# Screening point defects in crystals that contain silicon for a desired maximum gap near the Fermi level

Calculations with r2SCAN in VASP are used to find, among 11 point defects in crystals that contain silicon, a crystal with a maximum gap near the Fermi level of 3.448 eV, within 0.100 eV. The candidates are treated one at a time.

Previous calculations have established the change in volume per atom of each candidate. The table below presents these values.

| candidate | crystal structure | defect | change in volume (%) |
|---|---|---|---|
| ZnSiAs2 | I-42d | Sb-doped, cell of 32 atoms | 2.803 |
| Sr2SiCN4 | C2/m | Ga-doped, cell of 32 atoms | 0.987 |
| Mg3ZnSi4N8 | P1 | 12.5% O | 2.687 |
| SiGe | R-3m | As-doped, cell of 32 atoms | -0.091 |
| KAlSiO4 | P31c | Ge-doped, cell of 42 atoms | 1.107 |
| SrSiO3 | cubic perovskite | Ge-doped, cell of 40 atoms | 1.524 |
| Si5GeN8 | I-4 | 20% Al | 3.092 |
| Si3Ge3N8 | P-6 | O-doped, cell of 28 atoms | 1.729 |
| ZnCu2SiTe4 | I-42m | As-doped, cell of 32 atoms | -1.791 |
| SiGeN2O | Cm | Sb-doped, cell of 35 atoms | 2.155 |
| Si7Ge | I-42m | Al-doped, cell of 32 atoms | 0.859 |

As earlier results for point defects in crystals that contain silicon show, those with a larger change in volume per atom mostly have a larger maximum gap near the Fermi level as well, and this relationship informs the order in which candidates are examined.

The calculation for Al-doped Si7Ge, taken first, gives 0.521 eV.

The result is below the target, which points to a crystal with a larger change in volume per atom. For Si5GeN8 with 20% Al, with a change in volume per atom of 3.092 %, the value obtained is 3.502 eV.

As this value is within the tolerance of the target, the search is concluded, and this crystal is the one sought.